We calculate the band gap of Rb2GeSe3 (C2/m) with PBE0@PBE in GPAW 26.7.0 at several values of the biaxial strain in the (001) plane, and stop when it reaches 3.10 eV within 0.01 eV. The crystal structures come from an earlier relaxation with PBEsol. We restrict the search to -1.5, 0, +1.5 and +3 %, since the setup allows runs at these settings only.

The first result is 3.13 eV, at 0 %.

Too high so far. To learn which way to go, we add a run at +3 %, which gives 3.22 eV.

The last two runs define a straight line that meets the target at roughly −1.0 %. We take −1.5 %, the nearest available setting, and obtain 3.06 eV.

Neither −1.5 % nor 0 % reaches the tolerance, although 3.10 eV lies between their results. The search therefore stops with 0 % as the nearest setting, giving 3.13 eV, and estimates by a straight line that the target falls at about −0.6 %.